We looked for the share of Ga replaced by Al at which Ga4Bi2SbP (I-42m) has a band gap of 1.00 eV, to within 0.05 eV, using LAK in VASP. The structures used here had been relaxed beforehand with PBEsol. The possible settings were 0, 25, 50, 75 and 100 %, and runs were restricted to these.

Starting at 50 %, we obtained 0.59 eV. The value fell short of the target. To find the direction, we added a run at 100 % and obtained 1.03 eV. That result met the target of 1.00 eV, and no further runs were made. Interpolating between the runs put the exact value of 1.00 eV at about 96.6 %.